Tuning the strain normal to the plane of Sc5AlN6 (C2/m) by biaxial strain in the (001) plane

For Sc5AlN6 (C2/m), the strain normal to the plane should reach 1.064 %, give or take 0.100 %. The setting varied is the biaxial strain in the (001) plane, and each run uses PBE in GPAW. Runs are available only at the following settings: -2, -1, +1 and +2 %.

The first calculation is done at +1 % and comes out at -0.512 %. Going to -1 % is the natural next step, because the value is too low and a crystal that is stretched in a plane usually gets thinner across it. The run at -1 % gives 0.540 %.

A linear estimate from the last two runs points to about -2.0 %. The run is made at -2 %, the nearest available setting, and yields 1.109 %. That is within the tolerance of the target, so the search ends after three runs in total.